Out of 10 crystals of space group C2/m, we look for one with a band gap of 0.35 eV, within 0.03 eV, and compute the band gap one candidate at a time with PBEsol in the unnamed code.

Earlier calculations already give the mean nearest-neighbour distance of each candidate, so we list them here.

| candidate | mean nearest-neighbour distance (Å) |
|---|---|
| Si4Ge | 2.358 |
| Ni2Ag3 | 2.531 |
| Zr6Al5Ga | 2.937 |
| InSb | 3.208 |
| Bi8TeSe3O8 | 2.506 |
| TaNbAl6 | 2.704 |
| Nb3CrN4 | 2.098 |
| InAg3Bi2O6 | 2.111 |
| Na2Cu2WO6 | 1.996 |
| AlGa2Au3O6 | 1.977 |

If we look at earlier results for crystals of space group C2/m, a larger mean nearest-neighbour distance mostly comes with a smaller band gap. We choose the next candidate with that in mind. We start with Si4Ge, and its band gap comes out at 0.44 eV. That lands too high. We choose Ni2Ag3, which has a larger mean nearest-neighbour distance of 2.531 Å, and get 0.00 eV. If we draw a straight line through the last two points, the target sits near a mean nearest-neighbour distance of 2.393 Å. The closest remaining candidate is Bi8TeSe3O8, at 2.506 Å, and it gives 0.22 eV. We stop the search at this point. Every result so far, read together with the search rule, points to a mean nearest-neighbour distance from 2.358 Å to 2.506 Å. None of the remaining candidates sits in that interval. Of everything we computed, Si4Ge comes closest with 0.44 eV.